At what share of Tl replaced by In does the lattice parameter c of TlS (I4/mcm) come to 6.609 Å, give or take 0.010 Å? This search answers the question with r2SCAN calculations run in the unnamed plane-wave code. Runs are available at 0, 25, 50, 75 and 100 % and at no other settings.

At 75 %, the starting point, the calculation yields 6.720 Å.

The value lies above the target. One point does not show the direction of change, so we try 100 % next and get 6.610 Å.

The result is close enough to the target of 6.609 Å, and no further runs are needed.